## Searching crystals of space group C2 for a chosen band gap

Here is our question. Which of 12 crystals of space group C2 has a band gap of 6.22 eV, within 0.20 eV? We calculate the band gap for one candidate at a time, using HSE06@PBE in GPAW. The crystal structures were relaxed before these calculations. This was done with another method, PBE. Here are the candidates with their mean atomic mass. These values are known in advance.

```
candidate,mean atomic mass (u)
In2CdTe2Se2,108
K6TaNbSe16,74
Li4Cd2SiGeO8,30
CsGeI2Br,108
CdHg5Se6,132
Lu2TaNbO8,63
K2Hg3Ge2Se8,97
RbLiBi2O4,72
GeC2O6,21
GeO2,35
AlGa3In2As6,76
HfSiO4,45
```

The mean atomic mass is a good guide here. For crystals of space group C2, earlier results show that a higher mean atomic mass mostly means a smaller band gap. We choose candidates with this in mind.

The first candidate is Lu2TaNbO8. Its band gap comes out as 5.65 eV. The value lies below the target. The next candidate should have a lower mean atomic mass. HfSiO4 has 45 u, and it gives 6.23 eV. HfSiO4 meets the target. Its value is 6.23 eV. The search took two runs.